Target: a formation energy of −0.32 eV/atom, within 0.07 eV/atom, among 13 crystals that contain zinc. Candidates are calculated sequentially with r2SCAN in VASP 6.6.1.

Values of mean nearest-neighbour distance from earlier calculations are available for all candidates:

```
candidate	structure	mean nearest-neighbour distance (Å)
Zn2TeSe	Pm	2.5041
ZnGeP2	I-42d	2.3390
HfZnCu2Se4	I-42m	2.4426
Mg2ZnCdHg2Te6	Pmn2_1	2.7626
ZnCd3Se4	Pc	2.5552
Zn2CdS3	Cmc2_1	2.3697
Mg2ZnCdO4	P3m1	1.9908
La2TiZnO6	R-3	2.0556
ZnPbO2	P4mm	2.0971
Zn2Cd2TeSeS2	Amm2	2.4656
ZnCd3Si2Ge2O12	P1	1.8935
ZnCdHg3Te4Se	Cm	2.7031
ZnCdSiGeO6	R3	1.8668
```

Earlier results for crystals that contain zinc show that those with a larger mean nearest-neighbour distance mostly have a higher formation energy, and this guides the choice of the next candidate.

First, HfZnCu2Se4 is calculated, giving −0.76 eV/atom. The last result is short of the target, so the search moves to Zn2TeSe, which has a larger mean nearest-neighbour distance (2.5041 Å). It returns −0.69 eV/atom. As the value falls short of the target, a crystal with a larger mean nearest-neighbour distance is chosen next. This is ZnCdHg3Te4Se, at 2.7031 Å, and the result is −0.36 eV/atom. With this result inside the tolerance, the crystal sought has been found.